A target volume per atom among crystals that contain bismuth

Which of 10 crystals that contain bismuth has a volume per atom of 23.2 Å³, within 0.7 Å³? We calculated the volume per atom one candidate at a time with PBE in VASP. The table gives the known mean atomic mass of every candidate.

\begin{tabular}{lr}
\hline
candidate & mean atomic mass (u) \\
\hline
ScBiTe3S (P4/mmm) & 111.47 \\
Bi2Te5 (P6/mmm) & 150.85 \\
B2Bi3 (P6/mmm) & 129.71 \\
In5Bi7Te5Se7 (Cm) & 134.49 \\
Ga4BiP3 (P-4m2) & 72.60 \\
BiH3 (Pm-3n) & 53.00 \\
BiSb2O2 (P4/mbm) & 96.90 \\
BiO4 (P6/mmm) & 54.60 \\
ReBi2 (Pnnm) & 201.39 \\
Sn4Bi2O (P6/mmm) & 129.83 \\
\hline
\end{tabular}

Earlier results for crystals that contain bismuth show that those with a higher mean atomic mass mostly have a larger volume per atom, which guides the choice among these candidates.

Starting with BiH3, we obtain 10.0 Å³.

As this falls short of the target, we moved to B2Bi3, a crystal with a higher mean atomic mass (129.71 u), which gives 28.9 Å³.

The last two results, taken on a straight line, call for a mean atomic mass near 106.58 u, and the best match remaining, ScBiTe3S with 111.47 u, gives 32.9 Å³.

With ScBiTe3S the value moved the wrong way, so the mean atomic mass is not the only factor at work, and we carried on with the remaining candidates. Since the result is too high, we chose BiO4, whose mean atomic mass is lower at 54.60 u, and obtained 14.5 Å³.

A straight line through the last two results puts the target at a mean atomic mass of about 81.49 u. Of the remaining candidates, Ga4BiP3 (72.60 u) comes nearest, and it gives 23.6 Å³.

With this the target of 23.2 Å³ is met within the tolerance, and this crystal is the answer.